Looking for the biaxial strain in the (001) plane that puts the mean nearest-neighbour distance of SiGe2Sn (Fmm2) at 2.473 Å to within 0.001 Å, using PBEsol calculations in VASP. The available settings are limited to 0, +1, +2 and +3 %, and the answer must be sought among these.

First run at 0 %: 2.459 Å. With the value too low and knowing that stretching a crystal usually moves its atoms apart, we step over to +2 %. That run gives 2.473 Å. This falls within the tolerance of the target, and the search ends after two runs.